Which of 16 crystals of space group C2/m has a Young's modulus of 54.00 GPa, within 10.00 GPa? The Young's modulus is calculated with PBEsol in VASP, one candidate at a time.

Earlier calculations already give the volume per atom of each candidate. The table below lists them.

```
candidate   volume per atom (Å³)
TiAl6Ni                   14.804
GeO2                       9.901
Li2HF                      8.024
AlIn4N5                   11.759
K3La2YTe6                 36.565
Na2LiCo3O6                 8.886
Sc5InN6                   11.429
Na2CdSnSe4                23.818
Sr2HfSnO6                 13.355
K4AgAuSb2                 32.882
Tl2BiSbS4                 25.468
CaMg2C3N6                 11.868
ScAl5N6                    8.816
Sc3InN4                   11.544
Sb4Te3Se3                 28.915
VInCd2O6                  11.633
```

Past calculations on crystals of space group C2/m point to a trend. A larger volume per atom mostly comes with a lower Young's modulus. This guides the choice of candidates.

1. The first calculation is for CaMg2C3N6. It yields 73.08 GPa.
2. The result is too high. The next pick is Sr2HfSnO6, with a larger volume per atom of 13.355 Å³. It returns 208.96 GPa.
3. With Sr2HfSnO6, the value went the wrong way. The volume per atom clearly does not tell the whole story. We continue. Since the value is too high, the next candidate has a larger volume per atom: Na2CdSnSe4 with 23.818 Å³, giving 56.67 GPa.

That makes this crystal the answer. It took three runs to find it.